## Which of the crystals of three elements has the required minimum direct gap

This search covers 9 crystals of three elements. The goal is a minimum direct gap of 6.83 eV within 0.10 eV, and candidates are calculated one after another using HSE06@PBE in GPAW. Before these calculations, all structures had been relaxed with PBE. The table below gives the known mean atomic mass of each candidate.

| candidate | structure | mean atomic mass (u) |
|---|---|---|
| KAuF4 | I4/mcm | 52.01 |
| AlInO3 | R-3 | 37.96 |
| AlGaF6 | R-3 | 26.34 |
| YTaO4 | C2/m | 55.64 |
| NaSbF4 | R-3m | 36.79 |
| SnPbO2 | R3m | 89.48 |
| KClO3 | R3m | 24.51 |
| Ga2SiO5 | Pnnm | 30.94 |
| WPbO4 | I4_1/a | 75.84 |

Earlier results for crystals of three elements show that those with a higher mean atomic mass mostly have a smaller minimum direct gap. We use this to guide the choice of the next candidate. The first candidate is Ga2SiO5, and its minimum direct gap comes out at 4.97 eV. The result falls short, so we pick KClO3, with a lower mean atomic mass of 24.51 u. Its result is 6.87 eV. That result is within the tolerance, so this crystal is the one sought.